# Finding the strain along [1-100] under uniaxial stress at which PtSi5SnC5 (P3m1) reaches a given density

At which strain along [1-100] under uniaxial stress does the density of PtSi5SnC5 (P3m1) come to 5.76 g/cm³, to within 0.01 g/cm³? We answer this question with PBEsol calculations in VASP 6.6.1. Only the settings 0, +0.8, +1.6 and +2.4 % may be used for runs. Intermediate values are not accessible.

The first run, at 0 %, gives 5.79 g/cm³. As the value found so far is too high and stretching a crystal usually lowers its density, the search continues with +0.8 %. The result at this setting is 5.76 g/cm³. This agrees with the target within the tolerance, and the search concludes.